The question here is at which biaxial strain in the (001) plane the density of NiCu2Sn (Cmcm) reaches 9.11 g/cm³, within 0.01 g/cm³. We answer it with PBE calculations in GPAW 26.7.0. Runs can be done at -1, -0.5, 0, +0.5 and +1 %, but not at any setting in between or beyond.

The search begins at 0 %, with a result of 9.04 g/cm³. So far the value is too low. Since stretching a crystal usually lowers its density, the next setting to try is −0.5 %, which gives 9.09 g/cm³. We are getting closer but are not there yet. A run further on, at −1 %, gives 9.14 g/cm³. No setting hits the target. The target of 9.11 g/cm³ lies between the results for −1 % and −0.5 %, which are neighbouring settings, but neither is close enough. The nearest is −0.5 % with 9.09 g/cm³. A straight line between the two results reaches the target at about −0.70 %.